The aim is to find the thickness of a film with (11-20) faces at which Mg4TeSeS2 (P3m1) has a mean nearest-neighbour distance of 2.4526 Å, to within 0.0009 Å. The runs use PBEsol in VASP 6.6.1. We can only run the calculations at 4.2, 6.3, 8.4 and 10.5 Å.

First setting: 4.2 Å. Result: 2.4335 Å.

The value from the first run, made at the extreme setting, is too low. With only one direction left, we take 6.3 Å next. The result is 2.4531 Å.

This is within the tolerance, so the search ends here.